### Choosing the biaxial strain in the (0001) plane that gives SiGe3 (P3m1) a wanted strain normal to the plane

For SiGe3 (P3m1), where does the strain normal to the plane hit -0.334 %, to within 0.040 %, as we vary the biaxial strain in the (0001) plane? We find out with PET-OMat-S in UPET 0.3.1. Keep in mind, though, that runs are possible at -1.5, -0.75, +0.75 and +1.5 % and nowhere in between.

Beginning at -1.5 %, the result is 0.488 %. The value so far is too high, and since a crystal that is stretched in a plane usually gets thinner across it, the next setting to try is +0.75 %, which gives -0.214 %.

We're heading in the right direction, just not far enough yet. Going on to +1.5 % gives -0.415 %. What we end up with is a target, -0.334 %, caught between +0.75 % and +1.5 %, two adjacent settings whose results both miss it by more than the tolerance. Of the two, +1.5 % comes closer, giving -0.415 %, and a linear estimate between them places the target at about +1.20 %.